**Screening films with (11-20) faces by ionisation energy**

The target is an ionisation energy of 4.454 eV, with a tolerance of 0.090 eV. We compute candidates from 14 films with (11-20) faces one after the other, using PBE in SIESTA 5.4.2. We take the crystal structures as relaxed with PBEsol and do not relax them again. The following table gives the band gap of the candidates, as obtained in earlier calculations.

| candidate | crystal structure | film | band gap (eV) |
|---|---|---|---|
| InAuSe2(11-20) | R3m | 8.6 Å | 1.11 |
| SiGeSn(11-20) | P3m1 | 6.2 Å, H-capped | 1.45 |
| In2SbP(11-20) | R3m | 8.8 Å | 1.08 |
| Cd2Pb3Te4Se(11-20) | R-3m | 6.6 Å | 0.24 |
| Al2GaIn2P5(11-20) | R3m | 6.0 Å | 0.57 |
| LiNbO3(11-20) | R3c | 10.3 Å | 3.06 |
| La2ScAlO6(11-20) | R-3 | 5.6 Å | 3.96 |
| LiTaO3(11-20) | R3c | 7.7 Å | 3.05 |
| Si3Ge(11-20) | R3m | 3.9 Å, H-capped | 2.17 |
| AlInO3(11-20) | R3c | 10.3 Å | 1.88 |
| GaInSbAs(11-20) | P3m1 | 4.3 Å | 1.59 |
| CdSnO3(11-20) | R-3 | 11.0 Å | 1.10 |
| BiSb(11-20) | R3m | 13.3 Å | 0.23 |
| Hg2AsI(11-20) | R3m | 6.7 Å | 1.93 |

Earlier results indicate that, among films with (11-20) faces, the ionisation energy is mostly higher when the band gap is larger. We let this guide the search.

We start with LiTaO3(11-20). The calculation gives 6.906 eV. Since the result is too high, we go to a smaller band gap: BiSb(11-20), at 0.23 eV, gives 4.296 eV. Drawing a straight line through the last two results, we expect the target at a band gap of about 0.40 eV. The nearest candidate left is Cd2Pb3Te4Se(11-20) (0.24 eV), which yields 4.441 eV. This crystal is the one the search looks for, and the search ends after three runs.